## Matching a chosen volume per atom within crystals that contain nickel

Aim: among 13 crystals that contain nickel, find one with a volume per atom of 12.2 Å³, within 0.3 Å³. Candidates are calculated one by one with PBE in VASP 6.6.1. Below are the candidates and their already known mean atomic mass.

| candidate | structure | mean atomic mass (u) |
|---|---|---|
| Tb2Ni17Si8P | Fmmm | 56 |
| PrNi10Ge2 | P4/nmm | 67 |
| ErNiP | P6_3/mmc | 86 |
| La11In9Ni4 | Cmmm | 117 |
| Sr3Ni6Sb4P2 | Immm | 78 |
| V6Co8Ni8Ge7 | Fm-3m | 61 |
| MgNiC | P6_222 | 32 |
| AlNi6Bi | Pmm2 | 74 |
| SmNi2Si | Pnma | 74 |
| CoNi3Sn4 | R3 | 89 |
| Ti8Mn2NiCu | P4/mmm | 51 |
| LiNiAsO4 | I-4 | 29 |
| Ca3NiPd6P4 | C2/m | 67 |

Earlier results for crystals that contain nickel show that those with a higher mean atomic mass mostly have a larger volume per atom. This guides the choice here, though the rule is drawn from crystals that contain nickel only. The first candidate is CoNi3Sn4, with a volume per atom of 16.4 Å³. Too high. The next candidate should have a lower mean atomic mass, so PrNi10Ge2 (67 u) is tried. It gives 12.8 Å³. A straight line through the last two results puts the target at a mean atomic mass of about 63 u. Of those left, V6Co8Ni8Ge7 comes nearest (61 u) and gives 12.2 Å³. Having found the crystal that meets the target, the search stops after three runs.